Which of 11 crystals that contain tin has a Debye temperature of 318.36 K within 10.00 K? To answer this, candidates were calculated one after another using PET-OMAD-S as implemented in UPET. For reference, the values of mean nearest-neighbour distance obtained in earlier calculations are summarised below for all candidates.

| candidate | structure | mean nearest-neighbour distance (Å) |
|---|---|---|
| Sn4TeSe2S | C2/m | 2.9545 |
| Sn3TeSe2 | P-3m1 | 3.0061 |
| Cd3SnTe4 | I4/mmm | 3.0120 |
| Si5Sn | P3m1 | 2.3852 |
| Sc3SnC | Pm-3m | 2.4251 |
| Sn2SbI | P-6m2 | 3.1374 |
| Si3SnC4 | R3m | 1.9082 |
| Sn3PbTe4 | Pm-3m | 3.1632 |
| SnSO | P2_13 | 2.2949 |
| Ge11Sn | Cm | 2.4664 |
| Mg2Cu2SnSb | P-4m2 | 2.6614 |

Previous results for crystals that contain tin show a general tendency for the Debye temperature to be lower when the mean nearest-neighbour distance is larger, and candidates were chosen with this in mind.

1. Starting with Cd3SnTe4, the calculated Debye temperature is 197.20 K.
2. This is too low, so a crystal with a smaller mean nearest-neighbour distance was chosen next: Mg2Cu2SnSb, with a mean nearest-neighbour distance of 2.6614 Å. It gives 314.25 K.

This crystal meets the requirement, and no further candidates were examined.